Searching among crystals that contain aluminium for a wanted minimum direct gap

Our goal is a minimum direct gap of 1.988 eV, within 0.200 eV, and the candidates are 14 crystals that contain aluminium. Each is calculated separately with HSE06@PBE using GPAW 26.7.0. It should be kept in mind that the geometries come from a prior relaxation with PBEsol. For each candidate, the mean atomic mass is known in advance, as shown in the following table.

```
candidate,structure,mean atomic mass (u)
Y3Al5N8,Cm,32.1
YAlGa2N4,P3m1,38.9
ZnAl2S4,spinel,35.4
Al4GaInP6,C222,39.9
La2YAl3O9,Cmmm,39.4
GaAlAs2,I-42d,61.6
Al5InP6,P31m,36.3
Al6AsP5,C222,32.6
AlGa2Sb2As,P3m1,80.8
Li2AlGaO4,C2/m,21.8
Al2GaInSbAsP2,Pm,62.1
AlGa2As2P,Pm,57.9
Al6P5N,P31m,27.6
AlGaIn2O6,P-6m2,42.2
```

In earlier results for crystals that contain aluminium, a higher mean atomic mass has mostly been accompanied by a smaller minimum direct gap. We use this trend to decide which of the candidates to examine. The first candidate is Al6AsP5, and its minimum direct gap comes out as 2.231 eV. Because the last value is too high, the next candidate should have a higher mean atomic mass. ZnAl2S4, at 35.4 u, is chosen and yields 3.436 eV. The calculation for ZnAl2S4 goes against the rule of thumb, since the result moved away from the target. Other factors besides the mean atomic mass matter, but we continue the search. Being above the target, the result points toward a higher mean atomic mass, so we calculate AlGaIn2O6 (42.2 u) and find 3.809 eV. With AlGaIn2O6, the value moved away from the target rather than toward it. This shows that the mean atomic mass is not the only factor, and the search goes on. Since the value lies above the target, we turn to a crystal with a higher mean atomic mass, namely Al2GaInSbAsP2 with 62.1 u, and obtain 0.942 eV. The linear estimate based on the two most recent results is a mean atomic mass of about 54.8 u. AlGa2As2P comes closest among the remaining crystals, at 57.9 u, and gives 1.966 eV. This is within the tolerance around the target of 1.988 eV, so the crystal sought has been found.